We searched for the shear strain between [1-100] and [11-20] at which LaAlO3 (R-3c) had a band gap of 4.20 eV, allowing a deviation of 0.01 eV. All runs used r2SCAN in VASP 6.6.1. We restricted ourselves to 0, +1.2, +2.4 and +3.6 %, because no calculations could be carried out at any other setting.

Our first run was at 0 %. It gave 4.40 eV. We had started at one end of the range, and the result there was already too high. Because no setting lay further out on that side, the search could only continue in the other direction. The next run used +1.2 % and returned 4.20 eV. This met the target of 4.20 eV within the tolerance, so we stopped.